The question addressed here is which of 11 crystals that contain lead reaches a formation energy of −2.285 eV/atom, allowing a deviation of 0.100 eV/atom. Candidates were calculated singly with PBE in VASP. The following table lists the mean nearest-neighbour distance of each candidate, taken from earlier calculations.

| candidate | structure | mean nearest-neighbour distance (Å) |
|---|---|---|
| Sc2Pb | P6_3/mmc | 3.02 |
| CaHfSnPbO6 | F-43m | 2.22 |
| Si2Ge2PbC | Cm | 2.22 |
| Zr2HfPb3O9 | Amm2 | 2.12 |
| SiSnPb4 | P3m1 | 2.86 |
| Cs2PbF6 | Fm-3m | 2.39 |
| CaZrTiPbO6 | F-43m | 2.15 |
| Hg3PbTe2Se2 | Pm | 2.78 |
| GePbSeS | Pmm2 | 2.74 |
| ZrHfPb2O6 | Fm-3m | 2.25 |
| Pb2SbCl | P4/mmm | 3.13 |

In earlier results for crystals that contain lead, crystals with a larger mean nearest-neighbour distance have mostly shown a higher formation energy. This observation is used to choose among the candidates.

For SiSnPb4, the first candidate, the calculated formation energy is 0.316 eV/atom.

To lower the result, a candidate with a smaller mean nearest-neighbour distance is needed. Zr2HfPb3O9, at 2.12 Å, gives −2.529 eV/atom.

The last two results define a straight line. It reaches the target at a mean nearest-neighbour distance of about 2.18 Å. Among those left, CaZrTiPbO6 is closest, at 2.15 Å, and gives −2.750 eV/atom.

Contrary to the rule of thumb, the result for CaZrTiPbO6 moved away from the target, so the mean nearest-neighbour distance is evidently not the only factor. The search continues. The next candidate is CaHfSnPbO6, selected for its larger mean nearest-neighbour distance of 2.22 Å, since the previous value was too low. Its result is −2.353 eV/atom.

This crystal meets the target within the tolerance and is the one sought.